## Selection from crystals of space group P3m1 for a given minimum direct gap

Looking among 10 crystals of space group P3m1 for a minimum direct gap of 1.857 eV within 0.040 eV. Minimum direct gap is calculated for one candidate at a time, with PBEsol in ABINIT.

From earlier calculations, the candidates have the following volumes per atom.

```
candidate   volume per atom (Å³)
MgZn3SeS3                   20.8
GaBN2                        8.6
BaAlGeH                     20.8
AlGa5As2P4                  21.3
Mg2ZnCdTe4                  32.2
YScN2                       15.1
Cd5SnSe4S2                  28.2
Mg2ZnCdS4                   22.2
LuCuBrN                     17.7
Mg2ZnCdSe4                  25.7
```

Earlier results for crystals of space group P3m1 show that those with a larger volume per atom mostly have a smaller minimum direct gap. This guides the choice. Mg2ZnCdSe4 first: 1.197 eV. That is too low, so the next candidate has a smaller volume per atom: MgZn3SeS3, with 20.8 Å³. It gives 1.591 eV. By a straight line through the last two points, the target lies near 17.5 Å³ in volume per atom. LuCuBrN (17.7 Å³) is nearest and gives 1.840 eV. It is within tolerance, so this is the crystal sought.